We search for the pressure at which the volume per atom of CsAu (CsCl type) reaches 35.7 Å³ within 0.3 Å³, computing each run with PBEsol in Quantum ESPRESSO. The setup permits runs at 0, 1.5, 3 and 4.5 GPa. No intermediate or further settings enter the calculation.

We begin with a run at 3 GPa. It gives 31.2 Å³.
So far the value is too low. We know that pressure lowers the volume per atom. The next run therefore uses 1.5 GPa and returns 33.0 Å³.
Drawing a straight line through the last two results, we expect the target at about −0.8 GPa. The run at 0 GPa, the nearest setting, yields 35.7 Å³.
That meets the tolerance, so no further run is needed.